This part looks for the pressure that gives Ba2ZrTiO6 (Pmm2) a volume per atom of 13.427 Å³, within 0.050 Å³. All runs use PBE in the unnamed code. The workflow supports runs at 0, 3, 6, 9 and 12 GPa and at no other settings.

At 0 GPa, the first run gives 14.264 Å³. The value so far is too high. Since pressure lowers the volume per atom, the next setting to try is 6 GPa, which gave 13.690 Å³.

Following a straight line through the last two runs, the target falls at about 8.7 GPa. So the next run is at 9 GPa, the nearest available setting, giving 13.450 Å³. That is within the tolerance, so the search stops here.